For ScInN2 (R-3m), the question is which pressure gives a minimum optical phonon frequency of 142.2 cm⁻¹, with a tolerance of 0.6 cm⁻¹. The runs use PBEsol in VASP 6.6.1. Calculations are available only at 0, 2, 4 and 6 GPa.

A first run at 0 GPa yields 133.4 cm⁻¹.

The search began at the end of the range of settings, where the result came out too low. This leaves settings on one side only. With 4 GPa the calculation gives 142.0 cm⁻¹. This meets the target of 142.2 cm⁻¹ within the tolerance, which ends the search.